For TaMoN2 (P-3m1), the share of N replaced by C that gives a lattice parameter a of 2.909 Å, within 0.001 Å, is sought here with PBE in VASP. The accessible settings are limited to 0, 5.56, 12.5 and 25 %, and no intermediate values can be run.

A first run at 0 % yields 2.896 Å. Because the opening run used the extreme setting and fell short of the target, the remaining options all lie on one side of it. Next in line is 12.5 %, with a result of 2.909 Å. Here the result falls within the tolerance, which concludes the search.